# Matching a target elastic constant C11 within crystals that contain fluorine

Which of 12 crystals that contain fluorine reaches an elastic constant C11 of 87 GPa within 4 GPa? We answer this by calculating each candidate in turn with SevenNet-0 in SevenNet. The following table collects the volume per atom of the candidates, taken from earlier calculations.

```
candidate,volume per atom (Å³)
RbIF2 (R-3m),25.6
CdF2 (fluorite),13.7
RbTlSnF6 (P3m1),18.3
Hg2SnF6 (P-31m),17.6
Cs2LiLaF6 (Fm-3m),19.0
CuBiF4 (R-3m),14.8
TiTl2F6 (P-3m1),17.5
RePbF6 (R-3m),14.6
CdSnF4 (R-3m),15.2
InCuF4 (R-3m),12.8
Ba3Mg2CdB3O9F3 (R3),14.5
MgGa2N2F2 (F-43m),12.7
```

Earlier work on crystals that contain fluorine shows the elastic constant C11 mostly falling as the volume per atom rises, so candidates with a larger volume per atom are expected to have a lower elastic constant C11.

RbIF2 comes first and gives 15 GPa. Too low. The next candidate, Cs2LiLaF6, has a smaller volume per atom (19.0 Å³) and yields 36 GPa. The result falls short of the target. We therefore pick CuBiF4, whose volume per atom is smaller at 14.8 Å³, and obtain 36 GPa. The value falls short, so we move to MgGa2N2F2, with a smaller volume per atom of 12.7 Å³. It returns 88 GPa. The search therefore ends with this crystal after four runs.